### The band gap of crystals of space group C2/m and the search for a wanted value

The task is to find one of 12 crystals of space group C2/m whose band gap is 5.0 eV, within 0.2 eV. The band gap is obtained from calculations with HSE06 in the unnamed plane-wave code, made for a single candidate at a time. All structures had first been relaxed with r2SCAN, and the present calculations were carried out on these relaxed structures. For guidance we have the mean atomic mass of each candidate, which is known in advance and given in the following table.

```
candidate  mean atomic mass (u)
YSc4N5                       34
Ba2Nb2O7                     52
Zn6Te5Se                     92
Ca2Nb2O7                     34
CdSn5Se6                     98
Sc2Si2O7                     23
MgZnO2                       30
Mg2Nb2O7                     31
CaCu2Sn2                     81
Sr2Nb2O7                     43
Sc4In3N7                     44
YSc2In2N5                    48
```

Earlier results for crystals of space group C2/m show that those with a higher mean atomic mass mostly have a smaller band gap. This guides the choice among the candidates.

The search starts with YSc2In2N5, and the result is 2.5 eV.

As the last result is too low, we move to Sc2Si2O7, whose mean atomic mass is lower at 23 u, and obtain 6.4 eV.

Taking the last two results as lying on a straight line, one expects the target near a mean atomic mass of 32 u. We therefore calculate Mg2Nb2O7, whose mean atomic mass of 31 u is the closest left, and obtain 5.0 eV.

The search is complete with Mg2Nb2O7, whose value of 5.0 eV is close enough to 5.0 eV.